The aim is to find the pressure at which LiNbO3 (R3c) has a lattice parameter a of 5.1659 Å, within 0.0100 Å. Method: LAK in VASP 6.6.1. The search is limited to 0, 4, 8 and 16 GPa, as runs at other settings are not possible.

The first run, at 8 GPa, gives 5.0807 Å.

The value so far is too low. Since pressure usually shortens the lattice parameters, the next setting is 0 GPa. It gives 5.1956 Å.

With the target between 0 GPa and 8 GPa, 4 GPa is tried next. It gives 5.1332 Å.

No setting meets the target. 0 GPa and 4 GPa are neighbours, and the target lies between their results, but neither is within the tolerance. The closest is 0 GPa, with 5.1956 Å. A straight line between the two results reaches 5.1659 Å at about 1.9 GPa.

The runs, in the order in which they were carried out, are as follows.

```
pressure (GPa)	a (Å)
8	5.0807
0	5.1956
4	5.1332
```